Locating a chosen electron affinity among films with (11-20) faces

Calculations with PW91, carried out in GPAW 26.7.0 for one candidate after another, are used to find which of 15 films with (11-20) faces has an electron affinity of 2.720 eV within 0.100 eV. Relaxation of the crystal structures had been carried out with PBEsol before the present calculations.

Earlier calculations give the band gap of each candidate, as listed in the following table.

| candidate | crystal structure | film | band gap (eV) |
|---|---|---|---|
| GaInSbP(11-20) | R3m | 8.4 Å | 0.9 |
| Ga2PN(11-20) | P3m1 | 7.0 Å | 1.2 |
| Al2AsP(11-20) | R3m | 5.9 Å | 0.3 |
| SrCaF4(11-20) | R-3m | 7.9 Å | 5.6 |
| Sc5Al3In2N10(11-20) | – | 8 Å, In at the surface | 0.3 |
| In3As2P(11-20) | P3m1 | 8.5 Å | 1.0 |
| GaInBP3(11-20) | P3m1 | 7.5 Å | 1.0 |
| AlBN2(11-20) | P3m1 | 4.3 Å | 1.8 |
| ZnCdSe2(11-20) | P3m1 | 8.3 Å | 1.8 |
| MgZnNF(11-20) | P-6m2 | 3.5 Å | 2.5 |
| BeO(11-20) | wurtzite | 10.8 Å | 6.0 |
| CdS(11-20) | wurtzite | 10.3 Å | 1.8 |
| InN(11-20) | wurtzite | 5.3 Å | 0.4 |
| MgTiNi2Bi2(11-20) | R3m | 4.3 Å | 0.3 |
| ZnCd2Te3(11-20) | P3m1 | 4.5 Å | 2.3 |

Within films with (11-20) faces, earlier results show the electron affinity mostly falling as the band gap rises, so that a larger band gap points to a smaller electron affinity. This guides the selection.

1. The first candidate is Ga2PN(11-20), whose electron affinity comes out at 4.221 eV.
2. Above the target as it is, this result calls for a crystal with a larger band gap. The choice falls on MgZnNF(11-20), with 2.5 eV, which gives 2.762 eV.

Here the target of 2.720 eV is met, and the crystal in question has been found after two runs.